At which uniaxial strain along z does SiC (P6_3mc) reach a minimum direct gap of 3.28 eV, within 0.01 eV? We answer that by running LDA calculations in the unnamed code. Keep in mind that the choices are 0, +0.75, +1.5, +2.25 and +3 %. We can't do a run at any other setting.

Starting at 0 %, we get 3.31 eV. Too high on the first try, and that was at the end of the range, so there is nothing further in that direction. We go to +1.5 %, which comes out at 3.25 eV. From a straight line through the last two runs, the target should be around +0.75 %. We run at +0.75 %, the nearest available setting, and get 3.28 eV. That's within the tolerance of the target, so we can stop here.